# Worked example: which of the crystals that contain zinc has the wanted band gap

There are 11 candidates, all of them crystals that contain zinc. We want one with a band gap of 4.4 eV, accurate to 0.1 eV. The calculations use HSE06, run in VASP. All crystal structures had been optimized with r2SCAN before the calculations.

The table below gives the known mean atomic mass of every candidate.

```
candidate   structure  mean atomic mass (u)
Zn7SeS6          Imm2                 52.07
Zn2SiGeP4         I-4                 44.42
Sc4ZnAs4S         R3m                 57.70
Zn4HgTe5          R3m                110.01
Ca3ZnO4          Cmmm                 31.20
Mg2ZnHgS4       I-42m                 55.35
Zn5HgSe2S4       P3m1                 67.81
KZn4As3        P4/mmm                 65.67
Ca2ZnO3         P-3m1                 32.26
ZnO2             Pa-3                 32.46
MgZn2S3           R3m                 41.87
```

Among crystals that contain zinc, a higher mean atomic mass mostly goes with a smaller band gap. This is known from earlier results. It helps us choose the next candidate.

1. Step 1: calculate Ca2ZnO3. The result is 4.8 eV.
2. That value is too high. A higher mean atomic mass should help, so we try Zn2SiGeP4 (44.42 u). The result is 1.9 eV.
3. We draw a straight line through the last two results. It reaches the target near a mean atomic mass of 33.94 u. The closest candidate left is ZnO2 (32.46 u), which gives 4.4 eV.

That is close enough to 4.4 eV. This crystal is our answer.